The task is to find, among 15 crystals that contain germanium, one with a minimum direct gap of 5.0 eV, give or take 0.2 eV. Each candidate is calculated in turn with r2SCAN in the unnamed code. The crystal structures were relaxed beforehand with PBEsol. The following table lists the known mean atomic mass of each candidate:

```
candidate      structure  mean atomic mass (u)
ZrHfGe2O8            I-4                 45.25
SrTiGeO5          P2_1/c                 36.01
GeSe4C              C2/m                 66.75
SiGe3O8               C2                 31.16
Ge3Sn3N8              Pm                 49.01
GeSn3O8            I-42m                 46.40
Si3Ge3N8              Pm                 29.59
Li4Mg2SiGeO8          Pm                 19.07
Zn2GeO3             Imm2                 41.90
Zr4GeO10            R-3m                 39.83
GeSnTe2               Cm                111.63
Hf2TiGeO8           Pmm2                 50.46
Si2GeN4               Pm                 26.40
Li4Zn2SiGeO8          Pm                 24.20
Hf4SiGeSn2O16      P-4m2                 54.50
```

For crystals that contain germanium, the mean atomic mass and the minimum direct gap tend to move in opposite directions. Earlier results show that a higher mean atomic mass mostly means a smaller minimum direct gap. The search follows that hint.

We start with Zr4GeO10. The calculation gives 2.9 eV.

The result falls short. We turn to a crystal with a lower mean atomic mass: Li4Mg2SiGeO8, at 19.07 u. Its result is 5.0 eV.

The result falls within the tolerance. This is the crystal the search set out to find.